**Search for the pressure that gives Pt2Si (I4/mmm) a target lattice parameter c**

The question is at which pressure the lattice parameter c of Pt2Si (I4/mmm) reaches 5.915 Å, within 0.003 Å. Calculations with PBEsol in VASP 6.6.1 answer it. Only the settings 0, 1.5, 3 and 6 GPa are available for runs.

The first run is made at 0 GPa. It gives 5.951 Å. The current value is too high. It is known that pressure usually shortens the lattice parameters. The next setting is chosen on that basis. The run uses 1.5 GPa. It gives 5.933 Å. By a straight line through the last two points, the target lies near 3.0 GPa. 3 GPa is the nearest setting available. It yields 5.916 Å. The condition is fulfilled. No further runs are needed.